**Which pressure gives HgGeO3 (R32) the lattice parameter a we want**

The target is a lattice parameter a of 5.4004 Å for HgGeO3 (R32), within 0.0040 Å. I varied the pressure and calculated each setting with LDA in CP2K. I can only run it at 0, 3, 6 and 12 GPa.

Starting at 0 GPa, I got 5.4464 Å.
Right now the value is too high. Since pressure usually shortens the lattice parameters, I moved to 3 GPa. The value there is 5.4239 Å.
From the last two runs, a linear estimate gives about 6.1 GPa. The closest available choice is 6 GPa. The result there is 5.4028 Å.
That is within the tolerance, so the search stops here.